The aim was a volume per atom of 16.17 Å³ for Al8Si3C3 (Cm), within 0.03 Å³, by adjusting the share of Si replaced by Ge. All runs were PBE calculations in VASP. The set-up only allows runs at 0, 33.3, 66.7 and 100 %, so I can't check any intermediate values.

I started at 66.7 %, which gave 16.23 Å³.

Too high, then, though from one point there's no telling which way to go. I therefore did a second run at 100 %, which came out at 16.38 Å³.

The value moved away from the target, so I went back the other way to 33.3 % and got 16.07 Å³.

None of the available settings gets within the tolerance. The target of 16.17 Å³ sits between the results for 33.3 % and 66.7 %, adjacent settings, and the better of them is 66.7 % with 16.23 Å³. A linear interpolation suggests the target would be reached at about 54 %.

Below is a summary of each run mentioned above, kept in the order I ran them.

| share replaced (%) | volume per atom (Å³) |
|---|---|
| 66.7 | 16.23 |
| 100 | 16.38 |
| 33.3 | 16.07 |